## Adjusting the biaxial strain in the (001) plane to set the density of Li3Fe3Se4 (Cm)

To determine at which biaxial strain in the (001) plane the density of Li3Fe3Se4 (Cm) comes to 4.86 g/cm³ (within 0.01 g/cm³), we performed a series of PBEsol calculations with VASP. Runs can be carried out only at -4.5, -3, -1.5 and 0 %, with no intermediate settings.

The first run, at 0 %, gives 4.77 g/cm³.

So far the value is too low. It is known that stretching a crystal usually lowers its density, and the search therefore continues with −3 %, for which we obtain 4.86 g/cm³. The target is met at −3 %, where we obtain 4.86 g/cm³, after a total of two runs.